We sought the crystal among 13 crystals of four elements whose band gap is 1.26 eV, within 0.10 eV. The band gap was calculated for one candidate at a time with PBEsol0 in VASP 6.6.1. The crystal structures had been relaxed beforehand with a different method, PBE+D3(BJ).

The candidates and their known mean atomic mass are listed below.

| candidate | structure | mean atomic mass (u) |
|---|---|---|
| CuSbBr2F2 | Pmn2_1 | 64 |
| La3YGe2I4 | Pm | 116 |
| WMoTe2Se2 | P-6m2 | 115 |
| LaYGeI2 | P2/m | 111 |
| In4TeSe2S | P3m1 | 97 |
| AlCuBr2Cl2 | Cm | 54 |
| ScCuBr2Cl2 | Cm | 57 |
| TiHgCl2O2 | Pmm2 | 59 |
| GaCuBr2Cl2 | Cm | 61 |
| CaTiCl2O2 | Pmm2 | 32 |
| CuSbCl2F2 | Pmn2_1 | 49 |
| TiCdCl2O2 | Pmm2 | 44 |
| Ga4TeSe2S | P3m1 | 75 |

For crystals of four elements, earlier results indicate that the band gap is mostly smaller where the mean atomic mass is higher. The choice of candidates follows this trend.

Ga4TeSe2S was calculated first and gave a band gap of 1.76 eV. The value was too high. The next candidate, In4TeSe2S, has a higher mean atomic mass of 97 u, and it gave 1.52 eV. With the result above the target, we turned to LaYGeI2, whose mean atomic mass of 111 u is higher. It yielded 1.21 eV. It is therefore the crystal that was looked for. The search required three runs.